Task: find the share of Te replaced by S at which the density of Te (Pm-3m) reaches 6.03 g/cm³, within 0.20 g/cm³. Calculations with PBE in GPAW 26.7.0. Runs are available only at 0, 37.5, 75 and 100 %.

Run 1, at 75 %: 4.44 g/cm³. Below target, direction unknown from one point. Second run at 100 % gives 3.09 g/cm³. Estimate by straight line: 46 %. Next run at 37.5 %: 5.73 g/cm³. The last step helped but did not reach the target, so 0 % is next. It gives 6.52 g/cm³. No setting meets the tolerance. 0 % and 37.5 % are neighbouring settings and the target of 6.03 g/cm³ lies between their results, but neither is close enough. Closest: 37.5 %, at 5.73 g/cm³. Linear interpolation between the two reaches the target at about 23 %.